Target: a band gap of 2.94 eV, within 0.10 eV, among 12 crystals that contain sulfur. Candidates are calculated one at a time with HSE06 in VASP.

Earlier calculations give the following values of mean nearest-neighbour distance for the candidates.

| candidate | mean nearest-neighbour distance (Å) |
|---|---|
| AlGaTeS2 (P4_3) | 2.3407 |
| Ga4Ge2SeS (I-4) | 2.4458 |
| Mg3ZnSe2S2 (Cmm2) | 2.4378 |
| YS (rock salt) | 2.7487 |
| MgSn2SeS2 (I4/mmm) | 2.6587 |
| Ca2Pb2BiSbS (I4mm) | 2.8537 |
| Ga4Si2SeS (I-4) | 2.4126 |
| Ga2TeS2 (I4_1md) | 2.3501 |
| CdCu2GeS4 (I-42m) | 2.2978 |
| Al3GaAg4S8 (C2) | 2.3390 |
| AlAgHg2S4 (I-42m) | 2.3788 |
| GeSnS4 (P222_1) | 2.2786 |

Earlier results for crystals that contain sulfur show that those with a larger mean nearest-neighbour distance mostly have a smaller band gap. This guides the choice of candidates.

Candidate 1, MgSn2SeS2: band gap 0.84 eV. That is too low. Next comes a crystal with a smaller mean nearest-neighbour distance: Al3GaAg4S8, at 2.3390 Å. It gives 2.92 eV. With a target of 2.94 eV, this crystal meets the criterion, and no further crystals are needed.